**Screening crystals of three elements by maximum lasting d-shell moment**

The search is for a crystal among 10 crystals of three elements whose maximum lasting d-shell moment is 0.218 μB, within 0.020 μB. Candidates are calculated one at a time with PBEsol+DMFT in w2dynamics. The structures entering these calculations are those obtained earlier by relaxation with r2SCAN. DMFT describes the paramagnet at 600 K.

From earlier calculations, the maximum instantaneous d-shell moments of the candidates are as follows.

| candidate | structure | max. instantaneous moment of a d shell (μB) |
|---|---|---|
| Mn4Al5Co | P4/mmm | 3.0 |
| AlCoGe | Imma | 1.3 |
| TiAlAg2 | P4/mmm | 1.8 |
| Al2Ni5Cu | I4/mmm | 1.0 |
| MoSiC2 | R3m | 1.7 |
| Ga2Co3Ge2 | Immm | 1.4 |
| BaNbO3 | P6_3/mmc | 1.5 |
| Mo2SiGe3 | Amm2 | 1.7 |
| PdPb3O4 | I4/mmm | 0.9 |
| TiAl2W5 | P-4m2 | 1.6 |

Since earlier results for crystals of three elements mostly pair a larger maximum instantaneous d-shell moment with a larger maximum lasting d-shell moment, the candidates are chosen accordingly.

The search starts with Al2Ni5Cu, which gives 0.133 μB.

The result is too low. The next candidate therefore has a larger maximum instantaneous d-shell moment: AlCoGe, at 1.3 μB, which gives 0.125 μB.

The value for AlCoGe departs from the target, which the rule of thumb did not predict. The maximum instantaneous d-shell moment is thus not all that counts, and the search proceeds. To raise the value, a crystal with a larger maximum instantaneous d-shell moment is needed. Ga2Co3Ge2, with 1.4 μB, gives 0.210 μB.

The value matches 0.218 μB within the tolerance, so this is the crystal sought.